### Finding the biaxial strain in its plane that gives Cu2WS4 (single layer) a chosen band gap

Using rev-vdW-DF2 in CP2K, we search for the biaxial strain in its plane at which the band gap of Cu2WS4 (single layer) comes to 1.62 eV, allowing a deviation of 0.01 eV. The calculations cover only the settings 0, +1, +2 and +4 %.

We begin at 0 % and obtain 1.65 eV. An extreme setting starts the search, and its result exceeds the target. This leaves candidates on one side only. Among them, +1 % comes next and gives 1.62 eV. Here the result reaches the target of 1.62 eV within the tolerance, and the search ends.